The question is which biaxial strain in the (0001) plane gives Al7Sb2As2P3 (R3m) a mean nearest-neighbour distance of 2.430 Å, allowing a deviation of 0.002 Å. I answer it with VASP 6.6.1, at the PBEsol level. I can only run calculations at the following settings: -4.5, -3, -1.5 and 0 %.

The first run, at 0 %, gives 2.437 Å.

With the value too high at this point, I use the fact that stretching a crystal usually moves its atoms apart. Accordingly I run -1.5 % next, which gives 2.425 Å. The target of 2.430 Å lies between the results for -1.5 % and 0 %, which are neighbouring settings, but neither result is within the tolerance. The closest is -1.5 %, with 2.425 Å. A straight line between the two results reaches the target at about -0.9 %.